**Screening crystals that contain mercury for a wanted density**

Goal: among 10 crystals that contain mercury, find one whose density is 10.081 g/cm³, allowing 0.100 g/cm³ either way. We run PBEsol in VASP 6.6.1 for one candidate at a time. The table below gives the mean atomic mass of each candidate, which is known beforehand.

\begin{tabular}{lrr}
\hline
candidate & structure & mean atomic mass (u) \\
\hline
MgHg7Se2S6 & P3m1 & 111.17 \\
MgHg3Te4 & Cm & 142.06 \\
BaSr3Hg2Bi4 & Cm & 163.73 \\
MgZnCdHgS4 & P3 & 66.37 \\
Hg6TeSe3S2 & P3m1 & 136.01 \\
Y2ZnHg & Heusler & 110.95 \\
In6AgHg & P-6m2 & 124.67 \\
HgTe & rock salt & 164.09 \\
HfCu2HgS4 & I-42m & 79.30 \\
Zn2CdHgS4 & Cm & 71.50 \\
\hline
\end{tabular}

Earlier results for crystals that contain mercury show that those with a higher mean atomic mass mostly have a higher density. We use that to pick the next candidate.

The first candidate, Y2ZnHg, gives 7.873 g/cm³. That is too low. The next candidate, BaSr3Hg2Bi4, has a higher mean atomic mass (163.73 u) and gives 7.608 g/cm³. The result for BaSr3Hg2Bi4 moved away from the target, against the rule of thumb, so the mean atomic mass is not all that counts here. We carry on with the search. Since that falls short, we go for a higher mean atomic mass. HgTe, with a mean atomic mass of 164.09 u, gives 10.052 g/cm³. So this crystal matches within the tolerance, and the search stops here.